For Si14GeSn (P-42m), the question is which strain along [100] under uniaxial stress gives a band gap of 0.26 eV, within 0.02 eV. Calculations with PBE, run in GPAW 26.7.0 with local orbitals, are used to answer it. All structures were first relaxed with PBEsol. Only then were the listed properties calculated, with a different method. Calculations are available only at the following settings: -4.5, -3, -1.5 and 0 %.

A first calculation at 0 % yields 0.38 eV. The search began at one boundary of the settings, where the value proved too high. Moving to the only side left, it tries −1.5 % and finds 0.27 eV. That result is close enough to the target of 0.26 eV, and no further runs are needed.